To find where the strain normal to the plane of ScGaN2 (R-3m) comes to −0.21 %, within 0.04 %, we vary the biaxial strain in the (0001) plane and calculate each setting with PBE in VASP. We can compute the crystal only at -1, -0.5, +0.5 and +1 %.

The search opens at +1 % with a result of −0.44 %.

The value so far is too low. Since a crystal that is stretched in a plane usually gets thinner across it, the next run moves to −0.5 %, which gives 0.22 %.

Fitting a straight line to the last two runs, we expect the target at about +0.48 %. The run at +0.5 %, the nearest setting, returns −0.22 %.

That meets the target of −0.21 % within the tolerance, so no further runs are needed.